One candidate at a time, r2SCAN+rVV10 calculations in VASP give the median optical transition energy of 13 crystals of two elements, with the aim of reaching 2.3 eV within 0.2 eV.

The following table lists the minimum direct gap of each candidate, taken from earlier calculations.

| candidate | minimum direct gap (eV) |
|---|---|
| CO2 (Cmce) | 7.8 |
| HfS2 (P6_3/mmc) | 1.2 |
| Se2C (Cmce) | 2.3 |
| WSe2 (P6_3/mmc) | 1.6 |
| GeH4 (P2_12_12_1) | 6.3 |
| PbO (Pbcm) | 2.7 |
| Te2C (Cmce) | 0.9 |
| PbS (Cmcm) | 1.5 |
| AuCl3 (P2_1/c) | 1.5 |
| SnS2 (P6_3mc) | 1.8 |
| CdS (rock salt) | 2.4 |
| ZrS2 (CdI2 type) | 1.8 |
| Mg2C3 (Pnnm) | 3.0 |

Since earlier results for crystals of two elements show a larger minimum direct gap mostly going with a higher median optical transition energy, the minimum direct gap is used to guide the choice.

Starting with HfS2, the calculation gives 5.5 eV. The result is too high. Turning to a smaller minimum direct gap, the next candidate is Te2C (0.9 eV), which gives 2.3 eV. This is the crystal sought, since its result meets the target of 2.3 eV.